# Finding the pressure at which Cs2SnCl6 (Fm-3m) reaches a target isotopically pure lattice thermal conductivity at 300 K

Calculations with PET-OMAD-S in UPET are used to find the pressure that brings the isotopically pure lattice thermal conductivity at 300 K of Cs2SnCl6 (Fm-3m) to 1.7 W/(m K), within 0.1 W/(m K). Calculations can be done at 1.5, 3, 4.5 and 6 GPa and at no other setting.

A first calculation at 3 GPa yields 1.0 W/(m K).

With the value too low and the direction unknown after one run, the next run is at 1.5 GPa. It yields 0.7 W/(m K).

By a linear estimate from the last two runs, the target lies at about 6.5 GPa. The next run is at 6 GPa, the nearest available setting, and gives 1.7 W/(m K).

The result lies close enough to 1.7 W/(m K), so the search stops after three runs.

Every run described above is included in the table below, which keeps the order in which the runs were made.

```
pressure (GPa)  lattice thermal conductivity at 300 K, single isotopes (W/(m K))
3                                                                            1.0
1.5                                                                          0.7
6                                                                            1.7
```